Choice of strain along [001] under uniaxial stress for a target mean nearest-neighbour distance in V4CN3 (Pm-3m)

The strain along [001] under uniaxial stress at which the mean nearest-neighbour distance of V4CN3 (Pm-3m) equals 2.0116 Å, to within 0.0040 Å, is found by calculations in tblite 0.8.0 with GFN1-xTB. Runs can be carried out at -3.6, -2.4, -1.2 and 0 % and at no other setting.

Starting at -3.6 % gives 1.9619 Å. The value so far is too low. Since stretching a crystal usually moves its atoms apart, the next run uses -1.2 %. It gives 2.0108 Å. The deviation from the target 2.0116 Å is within the tolerance. The search ends here.